Target for this series: a density of 3.146 g/cm³ for Si6GeSn (R3m), within 0.009 g/cm³, by adjusting the biaxial strain in the (0001) plane. Calculations are done with PBE in VASP. No settings other than 0, +1.2, +2.4 and +3.6 % could be computed in this series.

The first run, at 0 %, gave 3.326 g/cm³.

Since the value so far is too high and stretching a crystal usually lowers its density, the search continued with +2.4 %. This run gave 3.203 g/cm³.

According to a linear estimate based on the last two runs, the target lies at about +3.5 %. The nearest possible setting is +3.6 %, and it gave 3.143 g/cm³.

The target is thus met within the tolerance, and the search concludes.